Matching a required formation energy within crystals of space group I4/mcm

The formation energy is to be calculated, candidate by candidate, for 12 crystals of space group I4/mcm until one matches -0.450 eV/atom within 0.100 eV/atom. All runs use LDA in SIESTA 5.4.2.

Below, each candidate is given with its mean nearest-neighbour distance from prior calculations.

```
candidate,mean nearest-neighbour distance (Å)
ZnPbS2,2.54
MgHfO3,2.08
SrSbNO2,2.14
MgTiO3,1.97
InTe,2.99
MgZrO3,2.09
ScInO3,2.09
ZnPbSe2,2.67
PbS2,2.41
Al2Pt,2.61
ScGaO3,1.95
ScAlO3,1.89
```

Guided by earlier results for crystals of space group I4/mcm, in which the formation energy is mostly higher where the mean nearest-neighbour distance is larger, the search proceeds accordingly.

The search begins with MgHfO3. Its calculated formation energy is -3.386 eV/atom.

Since the value lies below the target, we choose InTe, a crystal with a larger mean nearest-neighbour distance (2.99 Å). It returns -0.264 eV/atom.

The value is too high. Next comes ZnPbSe2, with a smaller mean nearest-neighbour distance of 2.67 Å, giving -0.483 eV/atom.

This crystal meets the target of -0.450 eV/atom within the tolerance, so the search stops here.